## Finding the biaxial strain in the (001) plane that gives InBi3Se3S3 (R3m) a set volume per atom

We want the biaxial strain in the (001) plane at which the volume per atom of InBi3Se3S3 (R3m) reaches 26.21 Å³, within 0.05 Å³. PBE+D3(BJ) calculations in VASP 6.6.1 answer this. Only a fixed set of settings is available: -2, -1, 0, +1 and +2 %.

We begin with 0 %. This gives 26.01 Å³. Physics points the way here: stretching a crystal usually gives it more volume. With the value too low, we pick +1 %. The result is 26.24 Å³. We are within the tolerance now, and the search stops after two runs. Interpolation between the runs puts exactly 26.21 Å³ at about +0.87 %.